## A screen of crystals of space group I4/mmm for a given formation energy

We look for a formation energy of −0.23 eV/atom, within 0.04 eV/atom, among 11 crystals of space group I4/mmm. Each candidate is calculated separately. The method is PBEsol, the unnamed program. Below is the mean nearest-neighbour distance of each candidate, as found in earlier calculations.

| candidate | mean nearest-neighbour distance (Å) |
|---|---|
| Al2Ni5Pt | 2.5331 |
| Ta2CuRh | 2.7537 |
| PtRhIr2 | 2.7119 |
| HgPb2Cl6 | 2.7183 |
| Nb2Ru | 2.7416 |
| Au8Sn | 2.8943 |
| V7Ni | 2.5134 |
| SrMgInAg | 3.0311 |
| CaO2 | 1.7972 |
| HfCo2Si2 | 2.3424 |
| YNi2Si2 | 2.4278 |

Among crystals of space group I4/mmm, a larger mean nearest-neighbour distance mostly goes with a higher formation energy. Earlier results show this. It guides our choice.

1. We begin with HgPb2Cl6 and obtain −0.84 eV/atom.
2. Too low. We need a larger mean nearest-neighbour distance, so we take SrMgInAg (3.0311 Å). It gives −0.21 eV/atom.

This is the crystal we want. It took two runs to find it.